### Search over pressure for a wanted lattice parameter c of CuAu (P4/mmm)

Which pressure gives CuAu (P4/mmm) a lattice parameter c of 3.542 Å within 0.002 Å? Runs with WC in Quantum ESPRESSO answer this. Runs are possible only at 0, 1.5, 3, 4.5 and 6 GPa.

At 0 GPa: 3.555 Å. 1.5 GPa comes next, because the value is too high and pressure usually shortens the lattice parameters. It yields 3.541 Å. That matches 3.542 Å within tolerance, and the search stops here, after two runs.